We require the biaxial strain in the plane normal to [001] that brings the pressure of Ag (fcc) to -0.3 GPa (tolerance 0.1 GPa). Runs were made with the unnamed code at the PBEsol level. For this study, calculations are possible at -3, -2.5, -2, -1.5, -1, -0.5, +0.5, +1, +1.5, +2, +2.5 and +3 % and at no other setting.

The first run, at -0.5 %, gives 0.3 GPa.
Because stretching a crystal lowers the pressure in it, a value that is too high points towards +2.5 %. That setting is run next and yields -1.1 GPa.
A straight line through the last two runs suggests +0.79 %. The nearest setting that can be used is +1 %, giving -0.6 GPa.
On a linear estimate the target lies at roughly +0.10 %, so the next run was at +0.5 %. It gives -0.3 GPa.
The result is within tolerance of the target of -0.3 GPa, and the search closes here.